Using PBEsol in VASP, we calculate the entropy at 298 K of 9 crystals that contain chlorine one by one until we find a value within 1 J/(K·mol of atoms) of 27 J/(K·mol of atoms). From earlier calculations, the mean nearest-neighbour distance of each candidate is already known:

<table>
<tr><th>candidate</th><th>mean nearest-neighbour distance (Å)</th></tr>
<tr><td>Sr4H4BrCl3 (I4mm)</td><td>2.6655</td></tr>
<tr><td>BaSr3Cl8 (Pm-3m)</td><td>3.0168</td></tr>
<tr><td>Rb4BrCl3 (Pm-3m)</td><td>3.3144</td></tr>
<tr><td>Cu4I3Cl (P-43m)</td><td>2.4318</td></tr>
<tr><td>CaCl2 (Pnnm)</td><td>2.7195</td></tr>
<tr><td>LuBi2ClO4 (P4/mmm)</td><td>2.3729</td></tr>
<tr><td>LiCl (rock salt)</td><td>2.5304</td></tr>
<tr><td>Sr2NCl (R-3m)</td><td>2.7214</td></tr>
<tr><td>Na4BrCl3 (Pm-3m)</td><td>2.8414</td></tr>
</table>

Earlier results for crystals that contain chlorine show that those with a larger mean nearest-neighbour distance mostly have a higher entropy at 298 K. We use this to guide the choice of the next candidate.

Run 1: Sr2NCl, giving 32 J/(K·mol of atoms). Too high. We move to a crystal with a smaller mean nearest-neighbour distance, namely LiCl (2.5304 Å), which gives 29 J/(K·mol of atoms). The last two results, joined by a straight line, indicate a mean nearest-neighbour distance of about 2.4031 Å. The next candidate is therefore Cu4I3Cl, whose mean nearest-neighbour distance of 2.4318 Å is closest, and the calculation gives 44 J/(K·mol of atoms). Cu4I3Cl went the wrong way, contrary to the rule of thumb. Clearly the mean nearest-neighbour distance does not decide everything here, and we carry on. Since the value is too high, the next choice is LuBi2ClO4, whose mean nearest-neighbour distance of 2.3729 Å is smaller. It yields 27 J/(K·mol of atoms). This is close enough to the target, and the search among the candidates ends here after four runs.